We want the pressure at which ScAl2BiO6 (I-42m) has a lattice parameter c of 7.4142 Å, give or take 0.0030 Å. I used SevenNet-0 in SevenNet 0.13.0 to find it. The settings available to me are 0, 2.5, 5, 7.5 and 10 GPa, and nothing in between.

Starting at 0 GPa, I got 7.4404 Å. Right now the value is too high. Since pressure usually shortens the lattice parameters, I moved to 2.5 GPa. The value there is 7.4270 Å.

From the last two runs, a linear estimate gives about 4.9 GPa. The closest available choice is 5 GPa. The result there is 7.4138 Å. That is close enough to the target of 7.4142 Å, and I stopped there.

I have put every run in the table below, in order.

```
pressure (GPa),c (Å)
0,7.4404
2.5,7.4270
5,7.4138
```